CaZn2P2 (P-3m1): the biaxial strain in the (0001) plane that gives a wanted volume per atom

At which biaxial strain in the (0001) plane does the volume per atom of CaZn2P2 (P-3m1) reach 19.0 Å³, within 0.1 Å³? Calculations with PET-OMat-S in UPET answer this. We can run at -3, -1.5, 0, +1.5 and +3 % and at no other setting.

The run at 0 % comes first and gives 19.4 Å³. So far the result is too high, and stretching a crystal usually gives it more volume. The search therefore moves to -3 %, with 18.6 Å³. A linear estimate from the last two runs puts the target at about -1.5 %, so we run the closest setting, -1.5 %, and get 19.0 Å³. The target, 19.0 Å³, is met within tolerance, and the search ends.

The full sequence of runs is given below.

| strain (%) | volume per atom (Å³) |
|---|---|
| 0 | 19.4 |
| -3 | 18.6 |
| -1.5 | 19.0 |